Finding the biaxial strain in the (010) plane that gives TiW (Cmmm) a chosen Fermi velocity

Here we search for the biaxial strain in the (010) plane that brings the Fermi velocity of TiW (Cmmm) to 3.856 ×10⁵ m/s, to within 0.010 ×10⁵ m/s. Each trial is a calculation with PBE+SOC in GPAW. The geometry of each crystal was taken from a previous relaxation, which used PBE as its method. Only -0.8, 0, +0.8 and +1.6 % are available as settings for the runs, and any answer must be chosen from among them.

Our first calculation, at -0.8 %, yields 3.902 ×10⁵ m/s. Since the first run sat at the edge of the available settings and its value was too high, all remaining candidates lie on one side. Of these, +0.8 % comes next, and it gives 3.754 ×10⁵ m/s. If we draw a straight line through the two most recent results, it meets the target near -0.30 %. We therefore run at 0 %, the closest available setting, and get 3.828 ×10⁵ m/s. Here the search ends without a match. The settings -0.8 % and 0 % sit next to each other, and the target 3.856 ×10⁵ m/s falls between their results, but both miss it by more than the tolerance allows. The nearest is 0 %, which gives 3.828 ×10⁵ m/s, and drawing a straight line between the two results suggests the target would be met at about -0.30 %.